Among 10 crystals of space group P3m1, we look for an elastic constant C12 of 97 GPa, within 2 GPa. Calculations with EAM in LAMMPS handle one candidate at a time. Earlier calculations already give the mean nearest-neighbour distance of each candidate. The table below lists them.

<table>
<tr><th>candidate</th><th>mean nearest-neighbour distance (Å)</th></tr>
<tr><td>CuAg</td><td>2.61</td></tr>
<tr><td>Ni2CuPt</td><td>2.50</td></tr>
<tr><td>Co3NiPt</td><td>2.37</td></tr>
<tr><td>Fe2Co3Ni</td><td>2.51</td></tr>
<tr><td>AlCo2Cu</td><td>2.52</td></tr>
<tr><td>Ti2TaCo8Mo</td><td>2.51</td></tr>
<tr><td>AlCuAg2</td><td>2.74</td></tr>
<tr><td>Al6CoPt3</td><td>2.55</td></tr>
<tr><td>AlCoNi</td><td>2.48</td></tr>
<tr><td>AlCo3Cu4</td><td>2.52</td></tr>
</table>

For crystals of space group P3m1, the mean nearest-neighbour distance and the elastic constant C12 tend to move in opposite directions. Earlier results show that a larger mean nearest-neighbour distance mostly means a lower elastic constant C12. The search follows that hint. First up is CuAg, with a result of 125 GPa. This is above the target. A candidate with a larger mean nearest-neighbour distance should help, and AlCuAg2 has one, at 2.74 Å. Its result is 97 GPa. That result is close enough to the target of 97 GPa. The search ends with this crystal.